Task: find the biaxial strain in the (001) plane at which Ge2SnTe2Se (Imm2) has a volume per atom of 29.110 Å³ (tolerance 0.050 Å³). Method: MACE-MPA-0, in MACE 0.3.16. Given: calculations can be carried out at 0, +1.2, +2.4 and +3.6 % and at no intermediate or further setting.

Starting at 0 %: 28.468 Å³. Result so far: too low. Known relation: stretching a crystal usually gives it more volume. Next setting accordingly: +1.2 %. Value: 28.790 Å³. A straight line through the last two runs reaches the target at about +2.4 %. The nearest available setting is +2.4 %, which gives 29.128 Å³. This is within the tolerance, and the search ends.